**Selecting one of the crystals of space group Pnma by its volume per atom**

Among 15 crystals of space group Pnma, I looked for one with a volume per atom of 22.4 Å³ within 0.5 Å³, calculating the volume per atom with PBE in VASP 6.6.1 for one candidate at a time. I list below the mean atomic mass of each candidate, which is known in advance.

| candidate | mean atomic mass (u) |
|---|---|
| MnAs | 64.9 |
| Ni4Si2P | 46.0 |
| CoMoB | 55.2 |
| TiPtSi | 90.3 |
| TaFeSi | 88.3 |
| YPt | 142.0 |
| ScNiP | 44.9 |
| YCoSi | 58.6 |
| Dy3NiSi2 | 100.4 |
| NbAsO5 | 35.4 |
| NiPtSi3 | 67.6 |
| PtWSi | 135.7 |
| TbGaNi | 95.8 |
| ScCoP | 45.0 |
| FeB | 33.3 |

Among crystals of space group Pnma, a higher mean atomic mass has in earlier calculations mostly gone together with a larger volume per atom, and I relied on this to choose the next candidate.

1. I began with NiPtSi3 and found a volume per atom of 14.6 Å³.
2. The result lies below the target, which calls for a higher mean atomic mass. I took PtWSi, at 135.7 u, and its calculation gave 14.7 Å³.
3. With the result too low, I selected YPt, which has a higher mean atomic mass of 142.0 u. It yielded 22.3 Å³.

The crystal thus meets the criterion, and the search was complete after three runs.